## Which of the crystals of space group R-3m that contain nitrogen has the wanted mean nearest-neighbour distance

Among 8 crystals of space group R-3m that contain nitrogen, which one has a mean nearest-neighbour distance of 2.793 Å, within 0.030 Å? To answer this, we calculate the mean nearest-neighbour distance with PBE+D3(BJ) in CP2K, one candidate after another.

The table gives the mean atomic mass of each candidate. These values are known in advance.

```
candidate  mean atomic mass (u)
Sr2NCl                     56.2
Ba2BrN                     92.1
Sr2NF                      52.1
MgSiN2                     20.1
Sr2IN                      79.0
Ca2BrN                     43.5
Sr2BrN                     67.3
GaAlN2                     31.2
```

Among crystals of space group R-3m that contain nitrogen, a higher mean atomic mass mostly goes with a larger mean nearest-neighbour distance. We use this to guide the search.

The search starts with Sr2NCl, which gives 2.736 Å.

The result lies below the target. We therefore turn to a crystal with a higher mean atomic mass: Sr2BrN, at 67.3 u. Its value is 2.778 Å.

This meets the target. The value for Sr2BrN is 2.778 Å, close enough to 2.793 Å. The search took two runs.